**Search over biaxial strain in the (001) plane for a target c-axis Drude plasma energy in Rh (fcc)**

Calculations with PBEsol in the unnamed code were used to establish at which biaxial strain in the (001) plane the c-axis Drude plasma energy of Rh (fcc) comes to 10.18 eV, with a tolerance of 0.02 eV. No settings other than -1.6, -0.8, +0.8 and +1.6 % are accessible in the calculations.

Starting at -1.6 % gave 10.47 eV. The first run was made at the extreme end of the available settings, and its result was too high. Only settings on one side therefore remain, and +0.8 % was taken next. It gave 10.17 eV. This is within the tolerance of the target, and the search was ended after two runs. An exact value of 10.18 eV would be expected at approximately +0.720 %, by interpolation between the runs.